The aim is to find which of 10 single layers that contain sulfur has a work function of 6.223 eV, within 0.020 eV, calculating one candidate at a time with vdW-DF-cx in SIESTA 5.4.2. From earlier calculations, mean nearest-neighbour distance is already known for each candidate:

<table>
<tr><th>candidate</th><th>mean nearest-neighbour distance (Å)</th></tr>
<tr><td>VSnS4</td><td>2.4158</td></tr>
<tr><td>TiSnS4</td><td>2.4793</td></tr>
<tr><td>TaWS4</td><td>2.4326</td></tr>
<tr><td>CoSBr</td><td>2.2864</td></tr>
<tr><td>Nb2PdS6</td><td>2.4132</td></tr>
<tr><td>VPt2S6</td><td>2.3947</td></tr>
<tr><td>ZrWS4</td><td>2.4574</td></tr>
<tr><td>ReWS4</td><td>2.4008</td></tr>
<tr><td>VWMoS6</td><td>2.3836</td></tr>
<tr><td>ZrMo2S6</td><td>2.4487</td></tr>
</table>

Among single layers that contain sulfur, a larger mean nearest-neighbour distance has mostly gone with a larger work function in earlier results, and the choice here follows this.

1. Starting with VSnS4, the calculation gives 5.869 eV.
2. Since the result is too low, ZrWS4 is chosen next for its larger mean nearest-neighbour distance of 2.4574 Å, and it gives 6.060 eV.
3. The value lies below the target. A candidate with a larger mean nearest-neighbour distance is needed. TiSnS4, at 2.4793 Å, gives 6.235 eV.

The search is complete after three runs, since this crystal meets the target.